We wish to determine the pressure for which AlB3N4 (P-6m2) has a density of 2.466 g/cm³, allowing a tolerance of 0.010 g/cm³. Each trial is a calculation with r2SCAN+D3(BJ), carried out in VASP 6.6.1. Only the settings 0, 2, 4 and 6 GPa may be used for runs. Intermediate values are not accessible.

Starting at 6 GPa, we obtain 2.536 g/cm³. Because pressure raises the density, a result that is too high tells us on which side of the current setting to look. The next run uses 4 GPa and yields 2.461 g/cm³. The result therefore meets the target within the tolerance. In total, two runs were needed. For reference, interpolation between the runs gives about 4.13 GPa as the setting for exactly 2.466 g/cm³.